### Search over biaxial strain in the (0001) plane for a chosen mean nearest-neighbour distance of GaBBi2 (P3m1)

The question is at which biaxial strain in the (0001) plane the mean nearest-neighbour distance of GaBBi2 (P3m1) reaches 2.522 Å, within 0.001 Å. This is answered by calculations with PBE in VASP 6.6.1. The available settings are limited to -0.8, 0, +0.8 and +1.6 %.

At 0 %, a value of 2.509 Å is obtained.

The value so far is too low. Since stretching a crystal usually moves its atoms apart, the next run uses +1.6 %, which gives 2.523 Å.

That lies within the tolerance, and no further runs were needed.